Locating, among sheets that contain gallium, a crystal of given minimum direct gap

Which of 8 sheets that contain gallium reaches a minimum direct gap of 0.8 eV, within 0.1 eV? To answer this, I computed the minimum direct gap of one candidate at a time with rev-vdW-DF2 in VASP.

Table 1 lists the mean nearest-neighbour distance of each candidate, taken from earlier calculations.

```
candidate,form,mean nearest-neighbour distance (Å)
GaSe,"parallel, Se over Se",2.4675
GaInTeSe,single layer,2.6054
Ga3In3Te2Se4,single layer,2.5854
GaTlTeSe,single layer,2.6852
GaBi2SbTe6,2 layers,2.9138
GaSb3Te2SeS3,single layer,2.6698
Ga2InTeSe2,single layer,2.5531
GaSBr,single layer,2.4644
```

For sheets that contain gallium, previous results indicate that the minimum direct gap is mostly smaller when the mean nearest-neighbour distance is larger. This guided my selection.

The first candidate was GaSe, for which I obtained a minimum direct gap of 1.6 eV. This is too high, so I turned to a crystal with a larger mean nearest-neighbour distance: GaTlTeSe, whose mean nearest-neighbour distance is 2.6852 Å. It gave 1.2 eV. Drawing a straight line through the two most recent points, I expect the target at a mean nearest-neighbour distance of roughly 2.9029 Å. I therefore calculated GaBi2SbTe6, whose mean nearest-neighbour distance of 2.9138 Å is the closest left, and obtained 0.5 eV. The search did not yield a crystal with the target value of 0.8 eV. From the trend in my results and the rule I followed, the mean nearest-neighbour distance of such a crystal should lie between 2.6852 Å and 2.9138 Å, but no candidate that I have not yet computed falls there. The closest was GaBi2SbTe6, with 0.5 eV.